Searching crystals of three elements for a target effective electron mass

This search covers 11 crystals of three elements. The goal is an effective electron mass of 0.486 mₑ within 0.010 mₑ, and we calculate candidates one at a time using rSCAN in VASP. The geometries come from an earlier relaxation with rev-vdW-DF2. We already have the minimum direct gap for all candidates from earlier calculations. Here they are:

| candidate | minimum direct gap (eV) |
|---|---|
| AlBP2 (Pmm2) | 1.01 |
| AlBN2 (Pmm2) | 3.27 |
| MgSnS2 (P4mm) | 1.51 |
| MgSn5O6 (P4mm) | 1.72 |
| Sn3SeS2 (C2/m) | 0.33 |
| MgSn7O8 (R3m) | 1.12 |
| Ge2Bi2Te5 (R3m) | 0.40 |
| Ge4Se3S (Pm) | 0.98 |
| AlBAs2 (Pmm2) | 0.95 |
| WMo3Te8 (P-6m2) | 1.02 |
| MoTeSe (P6_3mc) | 1.31 |

For crystals of three elements, earlier calculations suggest that the minimum direct gap and the effective electron mass tend to rise together: a larger minimum direct gap mostly means a larger effective electron mass. That guides which candidate to try.

1. First up is Ge2Bi2Te5, with an effective electron mass of 0.200 mₑ.
2. That is too low, so a crystal with a larger minimum direct gap is next: MgSnS2, whose minimum direct gap is 1.51 eV. It gives 0.280 mₑ.
3. Too low a value calls for a larger minimum direct gap. The candidate MgSn5O6, with 1.72 eV, is calculated next and gives 0.394 mₑ.
4. Below the target. AlBN2 has a larger minimum direct gap, 3.27 eV, and gives 0.479 mₑ.

With that, the crystal we were after is found, after four runs.